Finding a crystal with the required band gap among crystals that contain sulfur

Find which of 12 crystals that contain sulfur has a band gap within 0.040 eV of 1.487 eV. Each candidate is calculated in turn, using HSE06+D3(BJ) in VASP 6.6.1. All structures were first relaxed using PBE+D3(BJ). For every candidate the mean atomic mass is known in advance:

```
candidate        mean atomic mass (u)
Sn3Se2S4 (C2/m)                 71.37
AlInSeS (Pm)                    63.21
In4TeSe2S (Pm)                  97.11
Bi2TeSeS (R3m)                 131.32
In4Se3S (Pm)                    91.03
Sb4Te3Se2S (P1)                105.98
Sn2SeS3 (P3m1)                  68.76
BiSbS3 (Cm)                     85.38
In4Te2SeS (Pm)                 103.19
Sn3Se2S4 (Cm)                   71.37
In2SeS (Cm)                     85.17
In4Te3S (Pm)                   109.27
```

Earlier results for crystals that contain sulfur show that those with a higher mean atomic mass mostly have a smaller band gap. This guides the choice. The first candidate is In4Te2SeS. Its band gap comes out at 0.955 eV. The result is too low, so a crystal with a lower mean atomic mass comes next: BiSbS3, with a mean atomic mass of 85.38 u. It gives 0.819 eV. The result for BiSbS3 moved away from the target, against the rule of thumb, so the mean atomic mass is not all that counts. The search continues. Since the value falls short of the target, we choose a lower mean atomic mass: AlInSeS (63.21 u), which gives 1.860 eV. Too high. We therefore take In2SeS, whose mean atomic mass is higher (85.17 u), and obtain 1.309 eV. Since the value falls short of the target, we choose a lower mean atomic mass: Sn3Se2S4 (C2/m) (71.37 u), which gives 1.513 eV. This is the crystal we were looking for, so the search ends here.